This section reports on a search for the pressure at which CaCeFe2O6 (R32) attains a maximum atomic spin moment of 2.334 μB, with a tolerance of 0.030 μB. All runs use PBEsol in GPAW. Runs are possible at 0, 2, 4 and 8 GPa and at no other settings.

The initial run was made at 4 GPa and produced 2.407 μB. The result lies above the target. Since one run alone does not indicate the direction of change, a further calculation was performed at 0 GPa. It gave 2.518 μB.

On a straight-line estimate through the last two results, the target lies at about 6.6 GPa. The next run was therefore made at 8 GPa, the nearest possible setting, and gave 2.238 μB. No setting meets the tolerance. The neighbouring settings 4 GPa and 8 GPa give results on either side of the target of 2.334 μB, but neither lies close enough to it. The closer of the two is 4 GPa, at 2.407 μB. Linear interpolation between the two results places the target at approximately 5.7 GPa.